AlAs (zinc blende): maximum zone-centre phonon frequency without LO shift controlled by strain along [110] under uniaxial stress

Target: a maximum zone-centre phonon frequency without LO shift of 361.6 cm⁻¹ ± 0.5 cm⁻¹ for AlAs (zinc blende). Setting varied: strain along [110] under uniaxial stress. Method: PBEsol, run in VASP. Only the settings -3, -1.5, 0, +1.5 and +3 % are available for runs.

First run: 0 %, giving 353.4 cm⁻¹. Since the value is too low and the direction is not yet known, the next run is at +3 %. It gives 352.2 cm⁻¹. That step went the wrong way. At -1.5 %, on the other side, the result is 357.6 cm⁻¹.

The step helped but did not reach the target. A run further on, at -3 %, yields 361.8 cm⁻¹. This lies within the tolerance of the target, so no further run is needed. Total: four runs. By interpolation, the setting for exactly 361.6 cm⁻¹ is about -2.93 %.

In order, the runs were as follows.

| strain (%) | max. phonon at Γ, no LO shift (cm⁻¹) |
|---|---|
| 0 | 353.4 |
| 3 | 352.2 |
| -1.5 | 357.6 |
| -3 | 361.8 |